This entry searches 13 single layers that contain phosphorus for an electron affinity of 4.2 eV within 0.1 eV. Each candidate is calculated in turn with PBEsol in VASP 6.6.1.

The following values of mean nearest-neighbour distance come from earlier calculations on the candidates.

```json
[
  {"candidate": "SbPO4", "mean nearest-neighbour distance (Å)": 1.621},
  {"candidate": "Al3BP4", "mean nearest-neighbour distance (Å)": 2.057},
  {"candidate": "Al3P2N", "mean nearest-neighbour distance (Å)": 1.958},
  {"candidate": "P", "mean nearest-neighbour distance (Å)": 2.213},
  {"candidate": "BiPS3", "mean nearest-neighbour distance (Å)": 2.346},
  {"candidate": "Cr2AsPS8", "mean nearest-neighbour distance (Å)": 2.161},
  {"candidate": "B3PN2", "mean nearest-neighbour distance (Å)": 1.537},
  {"candidate": "HgPSeS2", "mean nearest-neighbour distance (Å)": 2.156},
  {"candidate": "Si3As2P", "mean nearest-neighbour distance (Å)": 2.322},
  {"candidate": "ZrHfP2Cl2", "mean nearest-neighbour distance (Å)": 2.546},
  {"candidate": "P2O3", "mean nearest-neighbour distance (Å)": 1.632},
  {"candidate": "AlB3P4", "mean nearest-neighbour distance (Å)": 1.914},
  {"candidate": "Ga3P2N", "mean nearest-neighbour distance (Å)": 1.974}
]
```

Earlier results for single layers that contain phosphorus show that those with a larger mean nearest-neighbour distance mostly have a larger electron affinity. This trend guides the choice of candidates, and it applies only to single layers that contain phosphorus. First candidate: P2O3, giving 2.4 eV. Below target, so a larger mean nearest-neighbour distance is needed. Cr2AsPS8, at 2.161 Å, gives 5.6 eV. A straight line through the last two results puts the target at a mean nearest-neighbour distance of about 1.930 Å. AlB3P4 comes nearest among those left (1.914 Å) and gives 3.9 eV. By linear estimate from the last two results, the target lies near a mean nearest-neighbour distance of 1.958 Å. The closest remaining candidate, Al3P2N at 1.958 Å, gives 2.9 eV. Al3P2N does not follow the rule of thumb, and the mean nearest-neighbour distance evidently is not all that matters. The search goes on. The next candidate, HgPSeS2, has a larger mean nearest-neighbour distance of 2.156 Å and gives 4.2 eV. This crystal is the one that was looked for. No further candidates are checked.